Looking through crystals that contain sodium for a suitable mean nearest-neighbour distance

This part looks for a crystal among 14 crystals that contain sodium whose mean nearest-neighbour distance is 2.50 Å, with a tolerance of 0.05 Å. Candidates are calculated one after the other with PET-MAD-S 1.6, using UPET.

The following table gives the mean atomic mass of all candidates, which is known beforehand.

```
candidate           structure  mean atomic mass (u)
CsRbNaScF6           P4_2/mmc                  40.0
NaMoSe3      cubic perovskite                  71.2
BaNaGaF6                 P312                  38.2
Na2F                CdI2 type                  21.7
NaHO                   P2_1/m                  13.3
Na2H3                    R-3c                   9.8
NaMo6Se8                  R-3                  82.0
NaBeAs               P6_3/mmc                  35.6
NaLi5Br2Cl4              C2/m                  29.9
NaI                 CsCl type                  74.9
KNa2AlF6                Fm-3m                  22.6
NaLiMg2F6                Amm2                  19.3
NaSn                   P4/mmm                  70.8
Na2YAuBr6               Fm-3m                  81.1
```

Earlier results for crystals that contain sodium show that those with a higher mean atomic mass mostly also have a larger mean nearest-neighbour distance. This was used to guide the choice of candidates.

The first candidate is Na2YAuBr6, and its mean nearest-neighbour distance comes out as 3.00 Å.

The result lies above the target, so NaSn is tried next, as its mean atomic mass is lower (70.8 u). It gives 3.24 Å.

Here the rule of thumb fails, because the result for NaSn moved away from the target. The mean atomic mass alone does not decide the outcome, so the search continues. Since the result is above the target, a crystal with a lower mean atomic mass is chosen next. This is NaBeAs, whose mean atomic mass is 35.6 u, and it gives 2.51 Å.

This is within the tolerance of the target, so this crystal is the one that was looked for.